## Tuning the mean nearest-neighbour distance of Ti2TaAl11Ni2 (P4mm) by biaxial strain in the (100) plane

The workflow varies the biaxial strain in the (100) plane for Ti2TaAl11Ni2 (P4mm). It stops when the calculated mean nearest-neighbour distance is within 0.001 Å of 2.762 Å. All runs use EAM in LAMMPS. The available settings are limited to 0, +1, +2 and +3 %.

The first run is at +2 %. It gives 2.767 Å. The first value exceeds the target. To find the direction, a second run is made at +3 %. Its result is 2.762 Å. This meets the tolerance. The workflow ends the search.